Target: a minimum direct gap of 2.789 eV ± 0.009 eV for ZnGa2S4 (I-4). The setting varied is biaxial strain in the (001) plane, and each run is an SCAN calculation in VASP 6.6.1. Geometry relaxation was done separately with r2SCAN, and the resulting structures were used as they stood. The available settings are limited to -2, -1, 0, +1 and +2 %.

The first run, at +2 %, gives 2.705 eV. An undershoot at the very first run, which used the outermost setting, leaves a single direction open. Moving one step in that direction, to +1 %, gives 2.792 eV. The value is accepted, being within the tolerance, and the search ends. For exactly 2.789 eV, interpolation between runs gives a setting of about +1.03 %.